Among 10 crystals that contain palladium, I searched for one with a heat capacity at 300 K of 24.8 J/(K·mol of atoms), within 0.1 J/(K·mol of atoms). The calculations used PET-OMAD-S in UPET, one candidate per run. Below is the mean atomic mass of each candidate, known before the search.

\begin{tabular}{lr}
\hline
candidate & mean atomic mass (u) \\
\hline
Li2InPd (F-43m) & 58.78 \\
Au3Pd (Cu3Au type) & 174.33 \\
ScPdSb (half-Heusler) & 91.05 \\
Pd3Pt (Cu3Au type) & 128.59 \\
PdRh3 (Cu3Au type) & 103.79 \\
LuPd (CsCl type) & 140.69 \\
TiPdSi (Pnma) & 60.79 \\
CaPd2P2 (Fmmm) & 62.97 \\
YInPd2 (Heusler) & 104.14 \\
CaPd2P2 (I4/mmm) & 62.97 \\
\hline
\end{tabular}

Earlier results for crystals that contain palladium show that those with a higher mean atomic mass mostly have a higher heat capacity at 300 K. I used that to choose among the candidates.

YInPd2 came first. Its heat capacity at 300 K is 25.2 J/(K·mol of atoms). The result is above the target. I moved to a crystal with a lower mean atomic mass, ScPdSb with 91.05 u. It comes out at 24.0 J/(K·mol of atoms). A straight line through the last two points suggests a mean atomic mass of about 99.78 u. So I took PdRh3, at 103.79 u, the closest remaining match. That gives 24.0 J/(K·mol of atoms). The short answer is that the search found nothing. In total it took three runs. Based on what we computed and on the search rule, the mean atomic mass we need lies between 103.79 u and 104.14 u. I went through the candidates we had not tried yet. None of them has a mean atomic mass in that range. The best we got was 25.2 J/(K·mol of atoms), for YInPd2.